### Setting the density of ScIn3 (Cu3Au type) through the biaxial strain in the (111) plane

At what biaxial strain in the (111) plane does the density of ScIn3 (Cu3Au type) come to 7.192 g/cm³, within 0.006 g/cm³? The runs below, done with r2SCAN in VASP, answer this. I should say that runs are possible at -1.5, -1, -0.5 and 0 % and at nothing in between.

Starting at 0 %, the result was 7.109 g/cm³. Up to now the value is too low. It is known that stretching a crystal usually lowers its density. Following that, the search moves on to -1 %, where the result is 7.194 g/cm³. That meets the target within the tolerance, so there was no need to go further. In all, the search used two runs.